Aim of this experiment: find the biaxial strain in the (0001) plane that brings the in-plane stress of BaNaVF6 (P312) to -0.69 GPa (tolerance 0.07 GPa). Method: r2SCAN, as implemented in VASP. Keep in mind that calculations are possible at -1, -0.5, +0.5 and +1 % and at no other settings.

At +0.5 %, the first calculation gives 0.32 GPa.

Known from physics: more stretching needs more tensile stress. With the current value too high, the search moves to -1 % and obtains -0.70 GPa.

The search ends at -1 %: the value -0.70 GPa meets the target of -0.69 GPa, after two runs.